Which of 12 crystals of space group P-4m2 has a band gap of 1.89 eV, within 0.10 eV? The band gap is calculated for one candidate at a time. The calculations use HSEsol in VASP. The geometries were not relaxed in this step. They had been relaxed with PBEsol before.

The table below shows the known mean atomic mass of each candidate.

```
candidate	mean atomic mass (u)
Li2CrSe2	44.8
GaIn3P4	67.3
ScAlN2	25.0
HgZnTe2	130.3
Al2AsP	40.0
ZrHf2TiO8	52.0
AlBP2	24.9
GaIn3As4	89.2
Hf2Ni2GeSn	111.0
Al2SbP	51.7
AlBN2	16.5
SiGe2Sn	73.0
```

Earlier results cover crystals of space group P-4m2. In them, the band gap is mostly smaller where the mean atomic mass is higher. This helps decide which candidate to try.

The first candidate is SiGe2Sn. Its band gap comes out at 0.56 eV. The result is below the target. A crystal with a lower mean atomic mass is needed. Al2AsP has a mean atomic mass of 40.0 u, and it gives 1.82 eV. The value lies within the tolerance. The crystal we wanted has been found.